## Search over share of Cd replaced by Ba for a target band gap of CdF2 (fluorite)

For CdF2 (fluorite), the share of Cd replaced by Ba was sought at which the band gap equalled 4.5 eV to within 0.2 eV. The band gap was calculated with LDA using Quantum ESPRESSO. The calculations were restricted to 0, 25, 50, 75 and 100 %, and no other settings were available.

The first run, at 50 %, gave 3.8 eV. Being too low, the result called for a second run, since one run alone did not indicate the direction. At 25 %, the value was 3.2 eV. A linear estimate from the last two runs placed the target near 79 %. The run was made at the closest available setting, 75 %, and gave 4.5 eV. The value was within the tolerance, so the search concluded after three runs.